# Screening of crystals that contain titanium for a chosen minimum direct gap

Which of 11 crystals that contain titanium comes to a minimum direct gap of 2.508 eV, within 0.090 eV? Calculations with PBEsol in VASP, made one candidate at a time, answer this. The table below lists the mean nearest-neighbour distance of each candidate, taken from earlier calculations.

```
candidate      structure  mean nearest-neighbour distance (Å)
BaSrTi2O6           I4mm                                2.082
CaTi4P6O24           R-3                                1.602
HfTiS4               I-4                                2.278
TiSn3S8             R-3m                                2.497
Ca2TiGeO6         P4/mmm                                2.032
Sr2TiN2F2         I4/mmm                                2.204
LaTiAlPbO6         F-43m                                2.068
SrCaTiSnO6          P4mm                                2.078
TiIrAs      half-Heusler                                2.544
Sr2ZrTiO6          Fm-3m                                2.137
ZrHfTi2O8           Amm2                                1.980
```

For crystals that contain titanium, earlier results indicate that the minimum direct gap is mostly smaller where the mean nearest-neighbour distance is larger. I chose the candidates accordingly. I began with SrCaTiSnO6, which gave 2.373 eV. The value was too low. Ca2TiGeO6 has a smaller mean nearest-neighbour distance (2.032 Å) and gave 2.467 eV. Its value matches the target of 2.508 eV within the tolerance, so this is the crystal I was looking for.